At which biaxial strain in the (001) plane does the mean nearest-neighbour distance of YTaO4 (P2/c) reach 1.985 Å, within 0.001 Å? Calculations with PBEsol in VASP 6.6.1 answer this. Runs are possible at -1.2, 0, +1.2 and +2.4 % and at no other setting.

The search begins with a run at 0 %, which gives 1.978 Å.

It is known that stretching a crystal usually moves its atoms apart. Since the value so far is too low, this points the search toward +1.2 %, and that setting gives 1.982 Å.

A straight line through the last two runs reaches the target at about +2.1 %. The nearest available setting is +2.4 %, which gives 1.985 Å.

The search is therefore complete after three runs, with the result within the tolerance.

The table below lists every run described above, in the order in which it was made.

| strain (%) | mean nearest-neighbour distance (Å) |
|---|---|
| 0 | 1.978 |
| 1.2 | 1.982 |
| 2.4 | 1.985 |